Which of 9 crystals of space group R3m has a minimum direct gap of 0.87 eV, within a tolerance of 0.09 eV? To answer this, the minimum direct gap is computed for each candidate in turn with HSE06+D3(BJ) in VASP 6.6.1. Prior to these calculations, the structures were relaxed with r2SCAN. The mean atomic mass of each candidate is already known and is listed in the following table.

| candidate | mean atomic mass (u) |
|---|---|
| Al2GaIn2P5 | 50.82 |
| Ga3In2As4P | 76.95 |
| Ga3In2P5 | 59.37 |
| Al7As6P | 47.81 |
| InGaZnO4 | 44.85 |
| Ga3In2As5 | 81.34 |
| AlIn4As3P2 | 77.30 |
| CdHgSeS | 106.01 |
| Al3In2As3P2 | 59.73 |

The choice of candidates rests on earlier findings for crystals of space group R3m, according to which their mean atomic masses and minimum direct gaps mostly vary in opposite directions. For Al3In2As3P2, the first candidate, the minimum direct gap is found to be 1.66 eV. As the result is too high, Ga3In2As4P is chosen next, its mean atomic mass of 76.95 u being higher. It produces 0.80 eV. Accordingly, this is the crystal sought, and no further candidates need to be examined.